# Finding the share of P replaced by Sb that gives Mg6AsP3 (R-3m) a chosen lattice parameter c

Using UPET with PET-OMat-S, we search for the share of P replaced by Sb at which Mg6AsP3 (R-3m) reaches a lattice parameter c of 11.3733 Å, within 0.0700 Å. Calculations are available only at the following settings: 0, 33.3, 66.7 and 100 %.

Our starting point is 0 %, which gives 10.3486 Å. Since the first run already sat at one end of the range of settings and its value was too low, the remaining candidates all lie on one side of it. Of these, 33.3 % comes next, and it gives 10.8104 Å.

If we draw a straight line through the last two results, it meets the target near 74 %. We run at 66.7 %, the closest setting available, and obtain 11.3698 Å. This lies close enough to the target, and we stop here.